**Target volume per atom for RuSe2 (Pa-3): a search over pressure**

Using PET-OMAD-S in UPET 0.3.1, I look for the pressure at which RuSe2 (Pa-3) reaches a volume per atom of 17.06 Å³, within 0.03 Å³. Available settings: 0, 1.5, 3, 4.5 and 6 GPa. Calculations at other settings are not possible.

I start at 6 GPa and obtain 16.60 Å³.
Result so far: too low. It is known that pressure lowers the volume per atom, which points to 4.5 GPa. That run gives 16.75 Å³.
Drawing a straight line through the last two results puts the target near 1.4 GPa. At 1.5 GPa, the nearest setting, I obtain 17.06 Å³.
That is within the tolerance, so the search ends here.